**Minimum direct gap of MgH2O2 (P-3m1) as a function of biaxial strain in the (0001) plane**

Target: a minimum direct gap of 4.389 eV (tolerance 0.010 eV) for MgH2O2 (P-3m1), adjusted through the biaxial strain in the (0001) plane. Method: PBE+D3(BJ), GPAW 26.7.0. The computed settings are restricted to 0, +1, +2 and +3 %.

At +1 %, the first calculation yields 4.461 eV. As the value is above the target and its dependence on the setting is not yet known, a further run was made at +3 %, yielding 4.306 eV. The last two results, connected by a straight line, meet the target at about +1.9 %. At +2 %, the closest available setting, the result is 4.385 eV. This value lies within the tolerance of the target, and the search stops here.